The task is to find which of 11 crystals of space group P-3m1 has a Debye temperature of 179.97 K, within 10.00 K. Single-candidate runs with PBEsol in GPAW 26.7.0 are used. Candidates and their known mean atomic mass:

| candidate | mean atomic mass (u) |
|---|---|
| Ca2MgS3 | 33.44 |
| TaMo2 | 124.28 |
| K2GeF6 | 29.42 |
| Sr3SeO2 | 62.30 |
| CaCd2As2 | 82.95 |
| Ca3SeO2 | 38.53 |
| Mg3Bi2 | 98.17 |
| Pb3SeS2 | 127.45 |
| CaCd2Sb2 | 101.68 |
| ZnPb2Te2S | 127.84 |
| Ba3SeO2 | 87.16 |

The selection uses a trend seen in earlier results for crystals of space group P-3m1: a higher mean atomic mass mostly comes with a lower Debye temperature. Run 1: Ba3SeO2, Debye temperature 256.15 K. Since the result exceeds the target, the search turns to CaCd2Sb2, whose mean atomic mass is higher, at 101.68 u. Its result is 197.94 K. Above target, so the next choice is Pb3SeS2, with a higher mean atomic mass of 127.45 u. It yields 222.67 K. The result for Pb3SeS2 moved away from the target, against the rule of thumb. The mean atomic mass is therefore not all that counts. The search continues. Since the result exceeds the target, the search turns to ZnPb2Te2S, whose mean atomic mass is higher, at 127.84 u. Its result is 170.27 K. This meets the target within the tolerance, and the search among the crystals ends here.